The aim was to identify the biaxial strain in the (0001) plane at which TaNb5N6 (P-6m2) has a density of 9.43 g/cm³, within 0.02 g/cm³. To this end, PBE calculations were carried out with VASP. No runs are possible at settings other than -1.2, 0, +1.2 and +2.4 %.

The first calculation, performed at +1.2 %, yielded 9.25 g/cm³.

The value obtained so far was too low. Since stretching a crystal usually lowers its density, the search moved to 0 %, which gave 9.42 g/cm³.

This result agrees with the target within the tolerance, so that no further runs were required.